A mean nearest-neighbour distance of 2.070 Å, within 0.001 Å, was sought for AlCu2BS4 (I-4) by varying the biaxial strain in the (001) plane. All runs were performed with HSE06 in the unnamed plane-wave code. The settings available for the runs are limited to -0.8, 0, +0.8 and +1.6 %.

The search was begun at 0 %, where 2.074 Å was obtained. Because stretching a crystal usually moves its atoms apart, a value that is too high indicates on which side the next setting should lie. Accordingly, -0.8 % was tried, with a result of 2.070 Å. With this, the target was reached to within the tolerance after two runs in total.